Among 13 crystals that contain tungsten, a crystal with a minimum direct gap of 1.13 eV, within 0.04 eV, was sought. The minimum direct gap was calculated for one candidate at a time with r2SCAN+rVV10 in VASP. The mean atomic mass of each candidate, known beforehand, is listed below.

| candidate | mean atomic mass (u) |
|---|---|
| WO3 (P-42_1m) | 57.96 |
| WSe2 (P6_3/mmc) | 113.93 |
| W2MoTe6 (P3m1) | 136.58 |
| WTeSe (P-3m1) | 130.14 |
| W4Te7Se (Pm) | 142.29 |
| ZrWO5 (I4mm) | 50.72 |
| WMoO6 (Pmn2_1) | 46.97 |
| WMoTe4 (Cmm2) | 131.70 |
| W2Mo2Te5Se2S (Cm) | 115.63 |
| WMo3Te6Se2 (P3m1) | 116.27 |
| W2Te3S (Cm) | 130.42 |
| W2TeS3 (Pmc2_1) | 98.58 |
| W2Mo2Se7S (P3m1) | 95.37 |

Earlier results for crystals that contain tungsten show that those with a higher mean atomic mass mostly have a smaller minimum direct gap. This trend guided the choice of candidates.

The calculation for WMoO6, taken first, yields 2.61 eV.

Since the value exceeds the target, W2MoTe6 was taken next because of its higher mean atomic mass of 136.58 u. The result is 0.99 eV.

The linear estimate from the last two results is a mean atomic mass of about 128.84 u. The closest remaining candidate is WTeSe, with 130.14 u, and it yields 1.38 eV.

A straight line through the last two points reaches the target at a mean atomic mass of about 134.27 u. Among the candidates not yet calculated, WMoTe4 (131.70 u) is closest and yields 1.14 eV.

The result matches the target of 1.13 eV within the tolerance, so this is the crystal sought.